Locating a target minimum direct gap among crystals of space group P4/nmm that contain oxygen

Which of 9 crystals of space group P4/nmm that contain oxygen has a minimum direct gap of 1.02 eV, within 0.06 eV, is determined with r2SCAN+rVV10 in VASP, the minimum direct gap being calculated for one candidate at a time. The candidates are listed below together with their mean nearest-neighbour distance, taken from earlier calculations.

```json
[
  {"candidate": "CdPbO2", "mean nearest-neighbour distance (Å)": 2.26},
  {"candidate": "CdSnO2", "mean nearest-neighbour distance (Å)": 2.22},
  {"candidate": "BiClO", "mean nearest-neighbour distance (Å)": 2.56},
  {"candidate": "SnPbO2", "mean nearest-neighbour distance (Å)": 2.26},
  {"candidate": "MgGeO2", "mean nearest-neighbour distance (Å)": 2.03},
  {"candidate": "CdGeO2", "mean nearest-neighbour distance (Å)": 2.17},
  {"candidate": "GeO", "mean nearest-neighbour distance (Å)": 2.05},
  {"candidate": "BiIO", "mean nearest-neighbour distance (Å)": 2.68},
  {"candidate": "BiBrO", "mean nearest-neighbour distance (Å)": 2.61}
]
```

It is known from earlier results for crystals of space group P4/nmm that contain oxygen that the minimum direct gap is mostly larger when the mean nearest-neighbour distance is larger. The search is directed accordingly.

The first candidate is CdGeO2, for which a minimum direct gap of 1.93 eV is obtained. The value lies above the target. The next candidate, MgGeO2, has a smaller mean nearest-neighbour distance (2.03 Å) and yields 1.05 eV. This crystal matches the target of 1.02 eV, and the search is stopped.